For BN (P6_3/mmc), the pressure is varied until the band gap equals 3.98 eV within 0.01 eV. All runs use LDA in Elk. Relaxation of the structures was done earlier, with r2SCAN+rVV10, a different method. Only the settings 0, 2, 4 and 8 GPa can be used for runs.

First, 8 GPa is tried, giving 3.83 eV. The result from the first run, made at one end of the settings, is too low. The search is thus confined to one side, and 4 GPa follows. The value obtained is 3.89 eV.

A straight line through the last two runs reaches the target at about −2.0 GPa. The nearest available setting, 0 GPa, gives 3.98 eV. At 0 GPa the result, 3.98 eV, meets the target. The search stops here.